# Searching crystals that contain calcium for a target band gap

Which of 10 crystals that contain calcium has a band gap of 3.346 eV, within 0.200 eV? The band gap is calculated for one candidate at a time. The calculations use r2SCAN in the unnamed code. The geometries were not relaxed in this step. They had been relaxed with PBEsol before.

Each candidate comes with a known mean atomic mass. The values are listed here.

\begin{tabular}{lrr}
\hline
candidate & structure & mean atomic mass (u) \\
\hline
CaF2 & Pmc2\_1 & 26 \\
CaSn2Sb2 & P-3m1 & 104 \\
CaF2 & P4/mmm & 26 \\
CaSb2 & Cmcm & 95 \\
Ca2In3As3 & P4mm & 81 \\
Ca2HfVO6 & P4/mmm & 41 \\
Ca2Ti3O8 & C2/m & 27 \\
CaZrS3 & Pnma & 45 \\
BaCaHf2O6 & P4/mmm & 63 \\
CaHfS3 & Pnma & 63 \\
\hline
\end{tabular}

Earlier results for crystals that contain calcium show a trend. Those with a higher mean atomic mass mostly have a smaller band gap. This guides the choice. CaF2 (Pmc2_1) is calculated first. The result is 7.107 eV. That is too high. So the next crystal should have a higher mean atomic mass. The choice is CaHfS3, with a mean atomic mass of 63 u. It gives 0.872 eV. Draw a straight line through the last two results. It reaches the target near a mean atomic mass of 48 u. The closest remaining candidate is CaZrS3, with 45 u. Its result is 0.791 eV. CaZrS3 shows the limits of the guide. Its result is further from the target. The mean atomic mass does not explain everything. The search goes on. To raise the result, we select Ca2Ti3O8, with a lower mean atomic mass of 27 u. Its value is 3.233 eV. This crystal meets the target of 3.346 eV. The search is complete.